How the pressure sets the Fermi velocity of Mg (hcp)

The aim here is to find the pressure at which Mg (hcp) has a Fermi velocity of 9.896 ×10⁵ m/s, give or take 0.020 ×10⁵ m/s, using calculations with RPBE in SIESTA. Any answer has to come from a short list, since runs are available at 0, 2, 4, 6 and 8 GPa and nowhere in between.

A first calculation at 6 GPa comes out at 9.774 ×10⁵ m/s. The result lies below the target. To learn which way to move, we need a second point, so the next run is at 8 GPa. It comes out at 9.716 ×10⁵ m/s. Drawing a straight line through the two most recent results puts the target near 1.8 GPa. We run at 2 GPa, the closest setting on offer, and get 9.901 ×10⁵ m/s. Close enough to the target of 9.896 ×10⁵ m/s, that result ends the search.